To find which of 10 crystals of space group Pnnm reaches a volume per atom of 33.56 Å³, to within 0.80 Å³, the candidates go through PBE calculations in VASP 6.6.1 one at a time. For each candidate, the table below gives its mean atomic mass, which is known beforehand.

```
candidate  mean atomic mass (u)
Hf2O                      124.3
LiSi2                      21.0
Pr2B                       97.5
Ag2PdS2                    77.3
AlH3                        7.5
FeS2                       40.0
In2Sb                     117.1
Be2Os                      69.4
Y2W                       120.6
CdTe2                     122.5
```

Earlier results for crystals of space group Pnnm show that those with a higher mean atomic mass mostly have a larger volume per atom. This guides the choice of the next candidate.

The first candidate is Pr2B, with a volume per atom of 27.81 Å³. That is too low, so the next candidate should have a higher mean atomic mass: CdTe2, at 122.5 u. It gives 33.13 Å³. This crystal meets the target, and the search stops here.